Target: a density of 21.72 g/cm³ for Pt9Re (P-6m2), within 0.04 g/cm³. Parameter: pressure. Method: PET-OMAD-S in UPET 0.3.1. Only the settings 0, 3, 6 and 12 GPa can be run.

Run 1 at 0 GPa gives 21.48 g/cm³.

Pressure raises the density, and the value so far is too low. The next run accordingly uses 3 GPa and yields 21.72 g/cm³.

This meets the target of 21.72 g/cm³ within the tolerance, and the search stops here.